# Target volume per atom of CoNiB (Ima2): scan in biaxial strain in the (001) plane

At which biaxial strain in the (001) plane does CoNiB (Ima2) reach a volume per atom of 8.659 Å³, within 0.009 Å³? This is determined by calculations with PBE in VASP. The data set contains runs at -1.5, -1, -0.5 and 0 % and at no other settings.

The search starts at 0 %, which gives 8.684 Å³. -1 % is chosen next. The value so far is too high, and stretching a crystal usually gives it more volume. The run with -1 % gives 8.595 Å³. A linear estimate based on the last two runs gives -0.28 %. The closest available setting is -0.5 %. It yields 8.639 Å³. Between -0.5 % and 0 %, which are neighbours in the set of settings, the result crosses 8.659 Å³ without coming within the tolerance. Closest: -0.5 %, 8.639 Å³. Estimated position of 8.659 Å³ by linear interpolation: about -0.28 %.